### Finding a crystal of chosen volume per atom among crystals of three elements

Target: a volume per atom of 18.5 Å³, within 0.4 Å³, among 11 crystals of three elements. Each candidate is calculated in turn using PBE+D3(BJ) in VASP 6.6.1.

Listed below is the mean atomic mass of each candidate, known beforehand.

```
candidate  structure  mean atomic mass (u)
ZrTaSe4         P2/m                    98
WMoSe4         P-3m1                    99
LiW3S6         P-3m1                    75
NbMo3Se8        Pmm2                    84
InAuSn          I4mm                   144
IrRuBr6        P-31m                    97
ReMo3S8         Imm2                    61
GaAlN2        Pmn2_1                    31
NbSbF            R3m                    78
ZrMo2O8        P-3m1                    37
ScTaCl8           P2                    51
```

Among crystals of three elements, a higher mean atomic mass has mostly gone with a larger volume per atom in earlier results. The choice follows this. First comes ReMo3S8. Its volume per atom is 17.2 Å³. That is too low. The next candidate has a higher mean atomic mass: NbSbF (78 u), which gives 18.8 Å³. That matches the target of 18.5 Å³ within the tolerance, so this is the crystal looked for, found after two runs.